**The biaxial strain in the (11-20) plane that gives GaAl3As4 (P-3m1) a chosen mean nearest-neighbour distance**

The target is a mean nearest-neighbour distance of 2.564 Å for GaAl3As4 (P-3m1), within 0.003 Å. The setting to vary is biaxial strain in the (11-20) plane. Each run uses PBEsol in GPAW 26.7.0. The settings at which a calculation may be performed are restricted to -3.6, -2.4, -1.2 and 0 %.

The first run is at 0 %. It gives 2.628 Å. So far the result was too high. It is known that stretching a crystal usually moves its atoms apart. That pointed to -2.4 % as the next setting. The run gave 2.585 Å.

Draw a straight line through the last two results. It meets the target near -3.6 %. The closest setting is -3.6 %, which gives 2.563 Å. The target is 2.564 Å, and this is within the tolerance. We stop here.